## Finding a chosen transverse speed of sound among crystals with the rock-salt structure

Question: which of 17 crystals with the rock-salt structure has a transverse speed of sound of 3.109 km/s, within 0.100 km/s? The transverse speed of sound is calculated for one candidate at a time, with PET-OMat-S in UPET. Known volume per atom values for the candidates, from earlier calculations:

\begin{tabular}{lr}
\hline
candidate & volume per atom (Å³) \\
\hline
HgS & 21.71 \\
SnTe & 32.84 \\
MgS & 17.84 \\
InAs & 23.76 \\
BaS & 33.66 \\
TaP & 16.17 \\
NbC & 11.43 \\
GeSb & 24.76 \\
HfC & 12.52 \\
MgSe & 20.88 \\
HfB & 14.06 \\
BeSe & 14.90 \\
CrTe & 23.50 \\
ZnSe & 19.47 \\
AlAs & 18.70 \\
SnSe & 27.77 \\
VC & 9.01 \\
\hline
\end{tabular}

Earlier results for crystals with the rock-salt structure show that those with a larger volume per atom mostly have a lower transverse speed of sound. This guides the choice.

Run 1 is CrTe. Result: 2.027 km/s. To bring the value up, MgS is chosen (volume per atom 17.84 Å³, smaller). Result: 4.422 km/s. Linear estimate: target at a volume per atom near 20.94 Å³. Of the remaining candidates, MgSe at 20.88 Å³ comes closest. Result: 3.198 km/s. This crystal fits the target, and the search ends after three runs.